**Crystals of space group P6_3/mmc: finding a match for a target minimum direct gap**

The question is which of 9 crystals of space group P6_3/mmc reaches a minimum direct gap of 2.739 eV, give or take 0.100 eV. Each candidate gets its own HISS calculation in the unnamed plane-wave code. Before any of this, the crystal structures were relaxed using r2SCAN.

What we do know up front is the mean atomic mass of every candidate:

| candidate | mean atomic mass (u) |
|---|---|
| AlAgO2 | 41.71 |
| GaInO3 | 46.51 |
| KTaO2 | 63.01 |
| ZnMoN2 | 47.34 |
| GaInS3 | 56.14 |
| YNbN2 | 52.46 |
| NaTaO2 | 58.98 |
| LiTaO2 | 54.97 |
| LiO | 11.47 |

Earlier results for crystals of space group P6_3/mmc show that those with a higher mean atomic mass mostly have a smaller minimum direct gap. We can use that to guide the choice. We start with GaInS3, and its minimum direct gap comes out at 1.374 eV. Too low. Next is AlAgO2, whose mean atomic mass is lower at 41.71 u, and it gives 4.777 eV. The linear estimate from the last two results says mean atomic mass should be about 50.35 u. We take YNbN2, with 52.46 u, the closest left, and get 0.979 eV. A straight line through the last two results puts the target at a mean atomic mass of about 47.48 u. The closest remaining candidate is ZnMoN2, at 47.34 u, and it gives 2.698 eV. That's within the tolerance of the target, so we have found our crystal.